There are 14 crystals that contain magnesium to choose from. The aim is a band gap of 0.473 eV, within 0.100 eV. Candidates are calculated one after the other with LDA in SIESTA 5.4.2.

Earlier calculations give the mean nearest-neighbour distance of each candidate. The table lists them.

\begin{tabular}{lr}
\hline
candidate & mean nearest-neighbour distance (Å) \\
\hline
Mg3PH3 (Pm-3m) & 2.3815 \\
Mg2SnPBr3 (P4/mmm) & 2.7721 \\
MgZn2Ga2O6 (R3m) & 1.9351 \\
MgCr2S4 (spinel) & 2.3722 \\
MgZnSi (half-Heusler) & 2.5951 \\
Mg2CdSe2S (Cmc2\_1) & 2.4874 \\
MgZn3S4 (Pm-3m) & 2.5179 \\
MgSiO3 (Cmcm) & 1.8359 \\
MgCd2Se3 (I-4m2) & 2.5857 \\
Mg3ZnO4 (P-6m2) & 1.9944 \\
Mg2ZnC3N6 (C2/m) & 1.4732 \\
Mg2In2Te2S3 (P-3m1) & 2.5576 \\
Mg2Sn2SeS3 (Cm) & 2.6991 \\
Na2MgSnSe3S (Cm) & 2.5411 \\
\hline
\end{tabular}

Earlier results for crystals that contain magnesium help here. In them, mean nearest-neighbour distance and band gap mostly move in opposite directions. The choice of candidate follows from this. The search begins with MgCd2Se3, which gives 1.170 eV. This is above the target. A larger mean nearest-neighbour distance should help. Mg2SnPBr3 has a mean nearest-neighbour distance of 2.7721 Å, and its result is 0.000 eV. Drawing a straight line through the two latest results gives a mean nearest-neighbour distance of about 2.6967 Å. The nearest candidate left is Mg2Sn2SeS3, with a mean nearest-neighbour distance of 2.6991 Å. Its result is 0.555 eV. The result lies within the tolerance. So this is the crystal sought.